The question is at which biaxial strain in the (100) plane the density of Fe2Co3Pt (Cmmm) reaches 11.928 g/cm³, within 0.020 g/cm³. I approached it with EAM calculations in LAMMPS. It should be said that the calculations are restricted to -1.6, -0.8, 0, +0.8 and +1.6 %.

At +1.6 %, the calculation gives 11.488 g/cm³. Because stretching a crystal usually lowers its density, and the current value is too low, the appropriate next step is +0.8 %. The run there gives 11.595 g/cm³. A straight line through the last two runs reaches the target at about −1.69 %. The nearest available setting is −1.6 %, which gave 11.935 g/cm³. This lies within the tolerance, so the search ends here.